**Choice of the biaxial strain in the (100) plane for a wanted volume per atom in TiO2 (Pnma)**

For TiO2 (Pnma), a volume per atom of 11.62 Å³ is wanted, within 0.02 Å³. The biaxial strain in the (100) plane that gives it is found from r2SCAN calculations in the unnamed plane-wave code. Only the settings -1, 0, +1 and +2 % are available for runs.

First, 0 % is tried. It gives 11.33 Å³.

+2 % is chosen next. The reason is that the current value is too low and stretching a crystal usually gives it more volume. The run at +2 % gives 11.63 Å³.

With this, the tolerance is met after two runs. No further runs are made.

The exact target, 11.62 Å³, is expected at about +1.93 % by interpolation between the runs.